For AlGa3O6 (R3), we search for the strain along [0001] under uniaxial stress that gives a minimum direct gap of 3.43 eV, within 0.01 eV. Each run uses PBEsol in VASP. We pick the answer from -0.75, 0, +0.75 and +1.5 %, because those are the only settings we can run.

The first run, at 0 %, gives 3.48 eV. The value is too high. With only one run we cannot tell the direction, so a second run at +1.5 % follows and gives 3.37 eV. Fitting a straight line to the last two runs puts the target near +0.68 %. We take +0.75 %, the closest setting, which yields 3.43 eV. That is close enough to the target of 3.43 eV, and the search ends.